### Tuning the phonon-limited electron mobility at 300 K of GaAs (zinc blende) by strain along [001] under uniaxial stress

For GaAs (zinc blende), the strain along [001] under uniaxial stress that gives a phonon-limited electron mobility at 300 K of 10870.2 cm²/(V s), within 80.0 cm²/(V s), is sought with r2SCAN calculations in VASP. The mobility also draws on other calculations: HSE06 bands from VASP, and GGA electron–phonon couplings from Quantum ESPRESSO. Only the settings 0, +1.5, +3 and +4.5 % are available for runs.

The search starts at 0 % and gets 9324.0 cm²/(V s). The first run used the extreme setting and gave a value that is too low, so only settings on one side remain. The next is +3 %, which gives 10216.3 cm²/(V s).

A linear estimate from the last two runs puts the target near +5.2 %. The closest setting, +4.5 %, yields 10849.9 cm²/(V s). That meets the target of 10870.2 cm²/(V s) within tolerance. The search stops here, after three runs.